# Selecting among crystals that contain caesium by band gap

Which of 14 crystals that contain caesium has a band gap of 5.5 eV, within 0.2 eV? The band gap is calculated with GLLB-SC in GPAW, one candidate at a time. All calculations start from structures that had been relaxed with PBE.

The following table gives the known mean atomic mass for every candidate.

| candidate | mean atomic mass (u) |
|---|---|
| CsCu2I3 (Cmcm) | 107 |
| CsTlBr3 (Fm-3m) | 115 |
| CsPbI3 (cubic perovskite) | 144 |
| CsTlCl3 (Fm-3m) | 89 |
| CsAg3O2 (P-3m1) | 81 |
| CsPbCl3 (I4/mcm) | 89 |
| Cs2SnCl6 (Fm-3m) | 66 |
| Cs2YAgCl6 (Fm-3m) | 68 |
| CsPbF3 (cubic perovskite) | 79 |
| Cs2LiYCl6 (Fm-3m) | 57 |
| CsGaS2 (C2/c) | 67 |
| CsCdBr3 (P6_3/mmc) | 97 |
| CsPbBr3 (I4/mcm) | 116 |
| CsPbI3 (I4/mcm) | 144 |

The choice of candidate rests on a trend from earlier results for crystals that contain caesium. Those with a higher mean atomic mass mostly show a smaller band gap. The calculation for CsCu2I3, the first candidate, gives 4.2 eV. The result is too low. With a lower mean atomic mass of 89 u, CsTlCl3 is next and gives 1.8 eV. The step to CsTlCl3 went the wrong way, contrary to the rule of thumb. The mean atomic mass is only part of the picture. To bring the value up toward the target, Cs2LiYCl6 was taken next for its lower mean atomic mass of 57 u. The result was 8.5 eV. Joining the last two results by a straight line gives a mean atomic mass of about 71 u. Among those left, Cs2YAgCl6, at 68 u, is nearest. Its result is 6.4 eV. Above the target: the next choice is CsAg3O2, with a higher mean atomic mass of 81 u, giving 2.9 eV. This is too low, so the next candidate has a lower mean atomic mass: CsPbF3, at 79 u. It gives 5.5 eV. The match is within the tolerance, so the search over crystals is complete.